Which of 11 crystals with the cubic perovskite structure that contain iodine has a density of 5.33 g/cm³, within 0.06 g/cm³? We calculate the density candidate by candidate with r2SCAN in VASP 6.6.1. We start from the mean atomic mass, which is known for all candidates:

```
candidate	mean atomic mass (u)
TlPbI3	158.46
RbSnI3	116.98
KCaI3	91.98
CsCdI3	125.20
KCdI3	106.44
TlGeI3	131.54
CsGeI3	117.25
CsSnI3	126.46
NaPbI3	122.18
CsPbI3	144.16
KSnI3	107.70
```

Earlier results for crystals with the cubic perovskite structure that contain iodine show that those with a higher mean atomic mass mostly have a higher density. This guides the choice of the next candidate.

1. Candidate one is CsPbI3, which yields 4.68 g/cm³.
2. This is too low, so we take a crystal with a higher mean atomic mass next: TlPbI3, whose mean atomic mass is 158.46 u. It gives 5.30 g/cm³.

The result lies within the tolerance. We take this crystal as the answer and end the search.